Finding the biaxial strain in the (0001) plane that gives YScGaN3 (P3m1) its target band gap

At which biaxial strain in the (0001) plane does the band gap of YScGaN3 (P3m1) come to 0.741 eV, within 0.006 eV? We answer this with PBE runs in VASP. The setup allows runs at -3, -2, -1 and 0 % and at no other settings.

At 0 % the calculation returns 0.849 eV.

The value from the first run, at an end of the range, is too high. The search therefore continues on the remaining side with -2 %, and the result is 0.785 eV.

Drawing a straight line through the last two points puts the target near -3.4 %. At -3 %, the nearest option, we obtain 0.738 eV.

The result falls within the tolerance, and the search ends.